## Mean nearest-neighbour distance of AsTe3H (R-3) as a function of pressure

The goal is the pressure at which AsTe3H (R-3) has a mean nearest-neighbour distance of 2.3742 Å, to within 0.0010 Å. Runs use PBE+D3(BJ) in GPAW 26.7.0. Only the settings 0, 0.5, 1 and 2 GPa are available for runs.

At 2 GPa, the calculation gives 2.3535 Å. The current result is too low, and pressure usually brings the atoms closer together. The search therefore moves to 0.5 GPa and obtains 2.3738 Å. With this result inside the tolerance, the search is complete.